## Search for the biaxial strain in the (0001) plane that gives Bi5SbTe7Se2 (P3m1) the wanted mean nearest-neighbour distance

The aim is to find the biaxial strain in the (0001) plane at which Bi5SbTe7Se2 (P3m1) has a mean nearest-neighbour distance of 3.1118 Å (within 0.0007 Å), using rVV10 calculations carried out with the unnamed code. Only the settings -0.5, 0, +0.5 and +1 % were accessible in the calculations.

The first run, at -0.5 %, gives 3.1019 Å. So far the result is too low, and stretching a crystal usually moves its atoms apart. The search therefore moves to 0 %, where the value is 3.1069 Å.

Joining the last two runs by a straight line gives an estimate of about +0.49 %, and the closest setting that can be used, +0.5 %, gives 3.1118 Å. With this value inside the tolerance, the search is complete.